Finding the share of In replaced by Sb that gives In2Te3 (C2/m) its desired volume per atom

The aim here is to find the share of In replaced by Sb at which In2Te3 (C2/m) attains a volume per atom of 30.52 Å³, to within 0.10 Å³. The answer comes from calculations with LDA, run in SIESTA 5.4.2. Within this study, a crystal can be computed at 0, 50, 75 and 100 % only.

At 100 %, the starting point, the calculation returns 31.51 Å³. With the extreme setting of the first run giving too high a result, every remaining candidate lay on a single side of it. Of these, 50 % was tried next, and the calculation returned 30.47 Å³. This meets the target within the tolerance, and two runs were needed in all. Interpolation suggests that the precise value of 30.52 Å³ lies at around 52.4 %.